Screening crystals of three elements by maximum atomic spin moment

To find which of 12 crystals of three elements reaches a maximum atomic spin moment of 3.57 μB within 0.20 μB, calculations with PBE+U in VASP are made candidate by candidate.

The table below summarises the volume per atom of the candidates, known from earlier calculations.

```
candidate,volume per atom (Å³)
GdTiSb3 (Pbcm),25.39
Mn3Fe2O6 (P1),11.66
FeReO5 (P4/n),14.20
MnZn2O3 (Immm),10.60
MnCr4O10 (C2/m),13.32
TlCo3O4 (I4/m),13.36
Eu2Pd3P5 (Ibam),18.15
ZrMn2O4 (P4_322),13.17
EuGa3Pd (Cmcm),20.48
Gd3Ga8Pt3 (Immm),18.82
Mn2PtO6 (P4_2/mnm),10.45
V2S3O9 (P1),14.77
```

The choice is guided by earlier results for crystals of three elements: in these, a larger volume per atom mostly comes with a larger maximum atomic spin moment. The first candidate is ZrMn2O4, and its maximum atomic spin moment comes out as 4.58 μB. Next, because the value is too high, comes MnZn2O3, whose volume per atom of 10.60 Å³ is smaller. Its result is 4.59 μB. For MnZn2O3, the result moved away from the target, against the rule of thumb, so the volume per atom is evidently not all that counts. The search goes on. With the result above the target, Mn2PtO6 is chosen for its smaller volume per atom of 10.45 Å³. It gives 3.44 μB. This ends the search: Mn2PtO6 gives 3.44 μB, after three runs.